Among 10 crystals of space group R3m that contain nitrogen, we seek one with a minimum optical phonon frequency of 146 cm⁻¹ within 3 cm⁻¹. The calculations use PET-OMAD-S as implemented in UPET, one candidate at a time. The following table lists the bulk modulus of every candidate from earlier calculations.

| candidate | bulk modulus (GPa) |
|---|---|
| YSc2In2N5 | 177.7 |
| Si4GeCN8 | 211.0 |
| Si4GePbN8 | 241.3 |
| YSc2Ga2N5 | 194.1 |
| YSc2AlN4 | 195.8 |
| ZrVCN | 253.2 |
| ZrHfTi2N4 | 253.3 |
| HfSiGe4N8 | 240.4 |
| YSc2GaN4 | 190.0 |
| YSc2InN4 | 183.8 |

Previous results on crystals of space group R3m that contain nitrogen indicate that the minimum optical phonon frequency is mostly higher where the bulk modulus is higher. The search relies on this trend.

1. YSc2In2N5 is calculated first. The result is 82 cm⁻¹.
2. The result is too low. We therefore pick a crystal with a higher bulk modulus: HfSiGe4N8, at 240.4 GPa. It gives 148 cm⁻¹.

With this result inside the tolerance, the search identifies this crystal and stops.